## Finding a crystal with a chosen maximum zone-centre phonon frequency without LO shift among crystals of four elements

I searched 10 crystals of four elements for a maximum zone-centre phonon frequency without LO shift of 662.84 cm⁻¹, allowing 20.00 cm⁻¹ either way, calculating one candidate at a time with MACE-MPA-0 in MACE 0.3.16. From earlier calculations I already have the mean nearest-neighbour distance of every candidate. They are listed here:

| candidate | structure | mean nearest-neighbour distance (Å) |
|---|---|---|
| Ca3BiPO7 | I4mm | 1.9927 |
| LuCo2SiGe | I4mm | 2.4191 |
| TiAlNiCu | F-43m | 2.5795 |
| Mn5NiGeSn | Amm2 | 2.5585 |
| Hf2GeSnO8 | Immm | 1.9942 |
| CrMoPb2O8 | I-4m2 | 1.8885 |
| Ba3HfPb2O9 | P4/mmm | 2.3070 |
| TaAlSn2O6 | P4/mmm | 2.0901 |
| Zn2CdTe2S | Cm | 2.5170 |
| MgNiPI | Pmm2 | 2.3843 |

For crystals of four elements, the earlier data suggest a pattern: the mean nearest-neighbour distance and the maximum zone-centre phonon frequency without LO shift mostly move in opposite directions. So when I needed a lower maximum zone-centre phonon frequency without LO shift, I looked at candidates with a larger mean nearest-neighbour distance.

First I calculated TiAlNiCu and got 283.13 cm⁻¹.

Too low. I picked Ba3HfPb2O9 next, with a smaller mean nearest-neighbour distance of 2.3070 Å, and obtained 650.78 cm⁻¹.

The value is close enough to 662.84 cm⁻¹, so this crystal is the one I wanted, found after two runs.